Which of 12 crystals of space group P3m1 that contain carbon has a Young's modulus of 325.2 GPa, within 9.0 GPa? We calculated the Young's modulus one candidate at a time with PET-MAD-S 1.6 in UPET.

From earlier calculations, the candidates have the following values of volume per atom.

```
candidate   volume per atom (Å³)
Ti2VCN2                     9.42
Sn5PbC6                    16.45
ZrSi2C3                    12.32
Zr3Mo3C2N4                 11.51
Hf3Mo3C2N4                 11.24
Si4GeSnC2                  16.68
Ge5PbC6                    12.94
TaNbC                      13.95
NbSi2C3                    11.59
TaSi5C6                    10.97
NbSi3Ge2C2                 16.16
Mo3Si5C8                   11.24
```

Earlier results for crystals of space group P3m1 that contain carbon show that those with a larger volume per atom mostly have a lower Young's modulus, which guides the choice among these candidates. A first calculation for NbSi2C3 yields a Young's modulus of 285.5 GPa. As this falls short of the target, we moved to Hf3Mo3C2N4, a crystal with a smaller volume per atom (11.24 Å³), which gives 401.1 GPa. Too high, so a larger volume per atom was needed next. Zr3Mo3C2N4, with a volume per atom of 11.51 Å³, yields 377.5 GPa. Taken together, the results so far and the rule guiding the search place the wanted crystal at a volume per atom between 11.51 Å³ and 11.59 Å³, but none of the remaining untried candidates falls in that range. The closest result was that of NbSi2C3, at 285.5 GPa, so the search ends here after three runs without a match.